For Hf3TiNb2N6 (C2/m), we look for the strain along [001] under uniaxial stress that brings the transverse strain to 0.939 %, within 0.090 %. Each run uses PET-OMat-S in UPET. We can only run calculations at -3, -1.5, +1.5 and +3 %, so those are the settings we have to work with.

Running first at +1.5 %, we get −0.464 %.

Right now we are too low. Here the physics helps: a crystal that is stretched in one direction usually shrinks across it. That points us to −1.5 %, which gives 0.442 %.

We take a linear estimate through the last two runs: about −3.1 %. The nearest available setting, −3 %, gives 0.882 %.

So −3 % is our answer, with 0.882 %. It takes three runs to get there.